Out of 9 crystals that contain selenium, we wanted the one whose elastic constant C44 is 18.85 GPa, give or take 0.40 GPa. Each candidate was calculated in turn with rev-vdW-DF2, using Quantum ESPRESSO. Previous calculations provide the formation energy of all candidates, as follows:

```
candidate   structure  formation energy (eV/atom)
AlSiSe           R-3m                       −0.51
In2TeSe           R3m                       −0.38
As2Te2Se         R-3m                       −0.06
WMo3Te6Se2      P-6m2                       −0.26
WSe2              R3m                       −0.55
Al2TeSe           R3m                       −0.53
HgGeSe           P3m1                       −0.12
P2Te2Se          R-3m                        0.09
Ga2TeSe           R3m                       −0.42
```

A helpful pattern from earlier work on crystals that contain selenium is that those with a higher formation energy mostly have a higher elastic constant C44. We can use that to decide which candidate to try.

Starting with Al2TeSe, the calculated elastic constant C44 is 7.91 GPa.

Too low, so the next choice is a crystal whose formation energy is higher. That is HgGeSe, at −0.12 eV/atom, and it comes out at 9.52 GPa.

That is too low, so the next candidate should have a higher formation energy: P2Te2Se, with a formation energy of 0.09 eV/atom. It gives 18.92 GPa.

That is close enough to 18.85 GPa, so the search stops with this crystal.